The task is to find the strain along [0001] under uniaxial stress at which Lu4Ag2AuIr (R-3m) has a volume per atom of 21.009 Å³. A deviation of 0.010 Å³ is allowed. Each run uses MACE-MPA-0 in MACE 0.3.16. Only a fixed set of settings is available. These are -3.6, -2.4, -1.2 and 0 %.

We start at -1.2 %. The result is 21.204 Å³. Our value is too high. It is known that stretching a crystal usually gives it more volume. This points to -2.4 % as the next setting. With -2.4 %, the value is 21.105 Å³. Draw a straight line through the last two results. It meets the target near -3.6 %. The closest setting we can use is -3.6 %, which gives 21.004 Å³. This result matches 21.009 Å³ within the tolerance. So the search is complete.